Finding the thickness of a film with (110) faces at which AlP (zinc blende) reaches a target minimum direct gap

The aim is the thickness of a film with (110) faces at which AlP (zinc blende) has a minimum direct gap of 2.5 eV, to within 0.1 eV. Calculations use PBE in SIESTA 5.4.2. The available settings are 3.9, 7.8, 11.7 and 15.6 Å. No other setting can be run.

Starting at 11.7 Å, the result is 1.7 eV.

That lies below the target. To find the direction, a second run is made at 15.6 Å, and it gives 1.6 eV.

The last step went the wrong way, so 7.8 Å, on the other side, comes next. It gives 1.8 eV.

Right direction, too small a step. The next run, at 3.9 Å, gives 2.5 eV.

Since the result is within the tolerance, the search ends.